To find the strain along [1-100] under uniaxial stress at which NiO (R-3m) has a maximum zone-centre vibration frequency of 560.6 cm⁻¹ (within 0.6 cm⁻¹), I ran HSE06 calculations in the unnamed code. We can run the calculations at -2, -1, 0, +1 and +2 % and at no other setting.

At 0 %, the first calculation gives 555.2 cm⁻¹. That is too low, and one run does not show which way to go, so the second run is at +2 %. It gives 550.0 cm⁻¹. Drawing a straight line through the last two results gives roughly −2.1 %. The next run is at −2 %, the nearest available setting, and gives 561.0 cm⁻¹. The value is acceptably close to 560.6 cm⁻¹, so no further runs are needed.

The runs from the description above, listed in the order they were done:

```
strain (%)  max. vibration at Γ (cm⁻¹)
0                                555.2
2                                550.0
−2                               561.0
```